Finding a crystal with a chosen maximum zone-centre phonon frequency without LO shift among crystals of space group R3

The task is to find, among 13 crystals of space group R3, a crystal whose maximum zone-centre phonon frequency without LO shift is 726.89 cm⁻¹ within 20.00 cm⁻¹. The calculations use PET-OMat-S in UPET 0.3.1. They are done one candidate at a time. The table gives the known mean atomic mass of each candidate:

```
candidate   mean atomic mass (u)
InFeBi2O6                   68.5
MnRu3Ge4                    81.1
TiMnAl2O6                   25.3
Ni3RuSn4                    94.0
MnFe2BiO6                   47.2
InAu4Bi                    185.3
SrScMnFeO6                  33.9
GdGa3O6                     46.2
TiIn3O6                     48.8
MgTi2CoO6                   27.5
Li2WSnO6                    41.2
Ti2FeRuO6                   34.9
AlGa2As3                    65.2
```

Earlier results on crystals of space group R3 help here. Where the mean atomic mass is higher, the maximum zone-centre phonon frequency without LO shift is mostly lower. The next candidate is chosen on this basis.

The search begins with Ti2FeRuO6, which gives 631.88 cm⁻¹.

Too low. The next choice is MgTi2CoO6, whose mean atomic mass is lower, at 27.5 u. Its result is 679.06 cm⁻¹.

The last result is too low. So the next candidate has a lower mean atomic mass: TiMnAl2O6, at 25.3 u. It gives 728.76 cm⁻¹.

This crystal is the one sought. The search took three runs.